Adjustment of pressure to reach a prescribed mean nearest-neighbour distance for PbTiO3 (cubic perovskite)

The pressure at which the mean nearest-neighbour distance of PbTiO3 (cubic perovskite) reaches 2.086 Å within 0.002 Å is sought. It is determined by LDA calculations with CP2K 2026.2. Runs are restricted to 0, 2.5, 5 and 10 GPa, and no other settings can be used.

At 2.5 GPa, a value of 2.094 Å is obtained. It is known that pressure usually brings the atoms closer together. With the current value too high, 5 GPa was therefore chosen next, and 2.087 Å was obtained. Since the target is reached within the tolerance, the search is complete.